For LaYO3 (P-3m1), we look for the biaxial strain in the (0001) plane that gives a static permittivity of 29 within 1. The static permittivity is calculated with LDA, using VASP. The available settings are 0, +1.2, +2.4 and +3.6 %. Values between them cannot be run.

Starting at 0 %, the calculation gives 22. The result of the first run, made at the edge of the range of settings, was below the target. This leaves settings on one side only. Of these, +2.4 % is run next, with the result 26. A linear estimate from the last two runs puts the target near +4.2 %. We use the closest available setting, +3.6 %. It gives 29. The result meets the target of 29 within the tolerance. The search stops here.